At what strain along [110] under uniaxial stress does the volume per atom of CaO (rock salt) reach 13.57 Å³, within 0.01 Å³? Calculations with rigid-ion Morse in LAMMPS answer this question. Calculations can be run only at the settings -1.6, -0.8, 0, +0.8 and +1.6 %.

We begin at 0 %. The result is 13.61 Å³.

At this stage the value is too high. Because stretching a crystal usually gives it more volume, the search moves to -0.8 %. The result is 13.57 Å³. This lies within the tolerance. The search ends here.